Using HSE06 in VASP, we went through 10 crystals that contain bromine one candidate at a time, looking for one with a band gap of 0.844 eV, within 0.200 eV. The crystal structures had been relaxed with PBE before these calculations.

The mean atomic mass of each candidate is already available, as the following table shows.

| candidate | structure | mean atomic mass (u) |
|---|---|---|
| SrBrF | P4/nmm | 62.17 |
| Cs2Sn2I3Br3 | Pmmm | 112.37 |
| Cs2LiSbBr6 | Amm2 | 87.39 |
| Rb2InAuBr6 | Fm-3m | 96.22 |
| K2PdBr4 | P4/mmm | 72.03 |
| CsCaBr3 | cubic perovskite | 82.54 |
| Na2YAuBr6 | Fm-3m | 81.13 |
| Rb2IBr | P4/mmm | 94.44 |
| CsCaBrCl2 | P4/mmm | 64.76 |
| TiBrCl | P4/nmm | 54.41 |

In earlier results for crystals that contain bromine, candidates with a higher mean atomic mass mostly had a smaller band gap, so we let the mean atomic mass steer the search.

Calculating TiBrCl first, we find a band gap of 3.338 eV.

This is too high, so we turn to a crystal with a higher mean atomic mass: K2PdBr4, whose mean atomic mass is 72.03 u. It gives 2.611 eV.

Being above the target, this calls for a candidate with a higher mean atomic mass. Cs2LiSbBr6, at 87.39 u, gives 0.932 eV.

This is within the tolerance of the target value, so this crystal is the one we were looking for, found after three runs.